## Biaxial strain in the (0001) plane and the volume per atom of Ag (hcp)

The aim was to find the biaxial strain in the (0001) plane that brings the volume per atom of Ag (hcp) to 17.25 Å³, within 0.05 Å³. I calculated it with PBE+D3(BJ) in CP2K. My runs can be set up at -1.5, 0, +1.5 and +3 % and nowhere else.

The first run, at 0 %, gives 16.92 Å³. So far the value is too low. Since stretching a crystal usually gives it more volume, I moved to +3 %, which gives 17.58 Å³. A straight line through the two latest runs points to about +1.5 %. The nearest available setting is +1.5 %, where I obtained 17.24 Å³. The result meets the target of 17.25 Å³ within the tolerance, so the search ends after three runs.